Finding the biaxial strain in its plane at which ScGe2SbS5 (single layer) has the desired mean nearest-neighbour distance

At what biaxial strain in its plane does the mean nearest-neighbour distance of ScGe2SbS5 (single layer) reach 2.660 Å, within 0.001 Å? This is determined by calculations with PBE in VASP 6.6.1. Only the settings 0, +0.5, +1 and +1.5 % are available for runs.

A first run is made at 0 %. It gives 2.649 Å.

The value obtained is too low. Physically, stretching a crystal usually moves its atoms apart. The search accordingly proceeds to +1 %, with a result of 2.659 Å. This is within the tolerance, and the search ends here.